# A target effective hole mass among crystals that contain sodium

Calculations with PBE in Quantum ESPRESSO 7.5 are run on 12 crystals that contain sodium in turn. The aim is an effective hole mass of 1.302 mₑ. The tolerance is 0.090 mₑ.

The table below gives the known band gap of each candidate. The values are taken from earlier calculations.

```
candidate   structure  band gap (eV)
NaCrO2           C2/m            1.6
Na2Li2Se3S       P3m1            0.5
NaCNO             R3m            4.4
NaScSe2          R-3m            1.3
NaNb2HO6           R3            2.8
NaS             P-62m            0.8
KNa2SbI6         P4/m            0.3
NaH         rock salt            3.8
Na3Ag2F5         Immm            1.0
NaLiTa2O6        Amm2            2.6
NaBiSe2          P3m1            1.3
Na2HCl         P4/mmm            3.3
```

In earlier results for crystals that contain sodium, the band gap and the effective hole mass mostly rise together. Candidates with a larger band gap are therefore expected to have a larger effective hole mass. This guides the choice. The search begins with NaCrO2, which gives an effective hole mass of 2.534 mₑ. The result lies above the target. The search moves to a smaller band gap. The next candidate is KNa2SbI6, with 0.3 eV. It yields 1.111 mₑ. Fitting a straight line to the last two results gives a band gap of about 0.5 eV. Of the candidates left, Na2Li2Se3S is closest, with 0.5 eV. It yields 1.306 mₑ. This crystal meets the tolerance. The search among candidates is complete.